Setting the volume per atom of Pd (fcc) by varying the share of Pd replaced by Rh

Which share of Pd replaced by Rh gives Pd (fcc) a volume per atom of 14.435 Å³, within 0.060 Å³? We address this with PBE calculations in Quantum ESPRESSO 7.5. Calculations are available only at 0, 25, 50, 75 and 100 %.

We begin with 0 %, which gives 15.340 Å³.

Starting from the end of the range gives a value that exceeds the target. All remaining settings lie on one side. The next choice is 50 %, giving 14.700 Å³.

The last two runs define a straight line. This line meets the target at about 71 %. We use 75 %, the nearest available setting, and obtain 14.406 Å³.

This agrees with the target within the tolerance, and the search ends.